# Finding the pressure that gives H11C23S2O2F5 (P-1) a set lattice parameter b

For H11C23S2O2F5 (P-1), the pressure that gives a lattice parameter b of 9.6794 Å, within 0.0080 Å, is sought with rVV10 calculations in the unnamed plane-wave code. Only the settings 0, 0.5, 1, 1.5 and 2 GPa are available for runs.

At 0 GPa, the result is 9.8197 Å.

The value so far is too high. Since pressure usually shortens the lattice parameters, the next run uses 1 GPa, which gives 9.6824 Å.

That meets the target of 9.6794 Å within tolerance. The search stops here, after two runs.